Target: a Young's modulus of 53.5 GPa (tolerance 0.4 GPa) for GeS2 (P4_2/nmc), adjusted through the share of Ge replaced by Si. Method: r2SCAN+D3(BJ), GPAW. The computed settings are restricted to 0, 25, 50, 75 and 100 %.

The first run, at 100 %, gives 56.3 GPa. A value that is too high at the very end of the range leaves only the settings on one side to be tried, and the search accordingly moved to 75 %, where the result was 53.7 GPa. The deviation from the target of 53.5 GPa is within the tolerance, and the search ends after two runs.